The question addressed is at which pressure the band gap of LiCl (rock salt) reaches 6.6 eV, within 0.1 eV. This is answered by PBEsol calculations in PySCF. The choice of setting is confined to 0, 2, 4 and 6 GPa, as runs cannot be performed anywhere else.

A first run was made at 0 GPa, giving 6.3 eV.

The first run used an extreme setting and gave too low a value. The search can therefore proceed in one direction only, and 4 GPa is selected next. The result is 6.8 eV.

A linear estimate from the last two runs places the target near 2.4 GPa. The closest available setting is 2 GPa, where 6.6 eV was obtained.

As the target is reached within the tolerance, the search is stopped. Three runs were made in all.